Which of 12 crystals of space group F-43m has a volume per atom of 11.1 Å³, within 0.5 Å³, is examined here with PBE in ABINIT 10.8.3, the volume per atom being calculated for one candidate at a time.

The table below lists the known mean atomic mass of each candidate.

```
candidate,mean atomic mass (u)
SrMgTaAlO6,41.59
BaSrTiSnO6,48.75
Li2AuSb,83.15
HfVMnOs,118.65
CaCdCo4O8,36.87
Al5AgTe8,90.26
AlCoAgIr,96.50
BaSrZrTiO6,46.00
TlIO4,65.88
LiMgAuSn,86.73
AlCu2Mo,62.51
BaSrHfSnO6,61.81
```

For crystals of space group F-43m, it is known from earlier results that the volume per atom is mostly larger where the mean atomic mass is higher. This relation served as a guide in the search. The first candidate is Li2AuSb, for which a volume per atom of 18.0 Å³ is obtained. This result is too high, so a crystal with a lower mean atomic mass is taken next: BaSrTiSnO6, with a mean atomic mass of 48.75 u. It gives 13.4 Å³. The value is too high, and CaCdCo4O8, having a lower mean atomic mass of 36.87 u, is therefore examined. It gives 10.8 Å³. This crystal is therefore the one that was sought, and the search was concluded after three runs.